**Finding the pressure at which NbPI (P-6m2) reaches a set density of states near the Fermi level**

The task is to find the pressure at which NbPI (P-6m2) has a density of states near the Fermi level of 0.647 states/eV per atom, within 0.009 states/eV per atom. The runs use rev-vdW-DF2 in Quantum ESPRESSO. At settings other than 0, 0.5, 1, 1.5 and 2 GPa, no runs are possible.

To begin, 0 GPa is tried, giving 0.927 states/eV per atom. Result of the first run: too high, at an extreme setting. That leaves the settings on one side only. Next: 0.5 GPa, which gives 0.914 states/eV per atom.

The last step went the right way but not far enough, so the next run is at 1 GPa, further on. It gives 0.676 states/eV per atom. Further in the same direction, at 1.5 GPa, the result is 0.652 states/eV per atom. The search therefore ends here, after four runs, with a result close enough to 0.647 states/eV per atom.